# Screening films that contain bromine for a target electron affinity

The goal is an electron affinity of 5.164 eV, within 0.100 eV, among 13 films that contain bromine. The candidates are calculated one by one with PBEsol in GPAW 26.7.0. From previous calculations we already know the mean nearest-neighbour distance of each candidate. These values are listed here.

\begin{tabular}{lrrr}
\hline
candidate & crystal structure & film & mean nearest-neighbour distance (Å) \\
\hline
CsAuBr3(100) & I4/mmm & 3.8 Å & 2.681 \\
Cs2BrCl(11-20) & R-3m & 10.0 Å & 3.372 \\
Cd3Br4F2(100) & I4/mmm & 15.8 Å & 2.412 \\
CsRbSiI5Br(010) & Imm2 & 11.9 Å & 2.865 \\
Cs2NaBr3(11-20) & P-3m1 & 7.1 Å & 3.210 \\
Si2Ge2Br(010) & – & 13 Å, H-capped, Br at the surface & 2.333 \\
K5Br2Cl3(100) & Immm & 9.0 Å & 3.049 \\
Tl2BrCl(11-20) & R-3m & 9.1 Å & 2.986 \\
TlSbPBr(11-20) & R3m & 7.9 Å & 2.716 \\
Na2Ag5Br7(110) & – & 14 Å, Na at the surface & 2.813 \\
Rb2IBr(110) & P4/mmm & 14.2 Å & 3.467 \\
YTlBr4(010) & Cmmm & 10.5 Å & 2.846 \\
RbBr(001) & rock salt & 17.0 Å & 3.405 \\
\hline
\end{tabular}

The choice is guided by a pattern seen in earlier results for films that contain bromine: a larger mean nearest-neighbour distance mostly comes with a smaller electron affinity. The first candidate is YTlBr4(010), and its electron affinity comes out as 3.587 eV. Below target. The next choice is Cd3Br4F2(100), with a smaller mean nearest-neighbour distance of 2.412 Å. Its result is 5.289 eV. Because the result is too high, we choose CsAuBr3(100) next, whose mean nearest-neighbour distance of 2.681 Å is larger. Its value is 5.196 eV. With this result the search is complete, as this crystal is the one we set out to find.